# Adjustment of share of Ti replaced by Hf to reach a prescribed band gap for TiO2 (P4_2/mnm)

For TiO2 (P4_2/mnm), the share of Ti replaced by Hf giving a band gap of 4.3 eV within 0.1 eV is located with PBEsol0 calculations in the unnamed plane-wave code. The crystal structures were relaxed with PBEsol before these calculations. Results can be obtained at 0, 25, 50, 75 and 100 % and at no intermediate or additional settings.

The first run, at 50 %, gives 4.7 eV. The value is too high. To find which way to go, a run at 75 % is made, giving 5.0 eV.

Linear estimation from the last two runs gives about 17 %. The run is made at 25 %, the closest available, with the result 4.3 eV. This is within the tolerance, and the search ends.